## Finding the pressure at which BaHfTi2O7 (Imma) reaches a given effective electron mass

In this exercise we look for the pressure at which BaHfTi2O7 (Imma) has an effective electron mass of 0.934 mₑ, within 0.006 mₑ. The calculations are done with PBEsol in the unnamed code. The setting cannot be varied freely here, because results can be obtained at 0, 4, 8, 12 and 16 GPa and at no other values.

Starting at 0 GPa, we find 1.008 mₑ. The value from the first run, made at an extreme setting, is too high. Because no setting lies further out on that side, the search must turn toward the others, and the next run, with 8 GPa, gives 0.934 mₑ. This falls within the tolerance, and with it the search ends after two runs in all.